Which of 10 crystals of space group P4/mmm that contain platinum has a mean nearest-neighbour distance of 2.7853 Å, within 0.0080 Å? To answer this, the mean nearest-neighbour distance is calculated with PBE in SIESTA for one candidate after another. The known mean atomic mass of all candidates is listed below.

| candidate | mean atomic mass (u) |
|---|---|
| Ti2CuPt | 88.59 |
| Fe3Co2Pt | 80.08 |
| NiPt | 126.89 |
| NiPt2Ru | 137.48 |
| Ti2AuPt | 121.95 |
| AgPt | 151.48 |
| Ni3PtRu4 | 96.93 |
| Ti2CoPt | 87.44 |
| Ti2AgPt | 99.67 |
| LiFePt2 | 113.24 |

The selection is guided by a trend seen in earlier results for crystals of space group P4/mmm that contain platinum: a higher mean atomic mass mostly comes with a larger mean nearest-neighbour distance.

1. We start with LiFePt2, which gives 2.6342 Å.
2. That is too low. A candidate with a higher mean atomic mass is needed, so AgPt (151.48 u) comes next and gives 2.7885 Å.

The result lies within the tolerance, which makes this the crystal the search set out to find.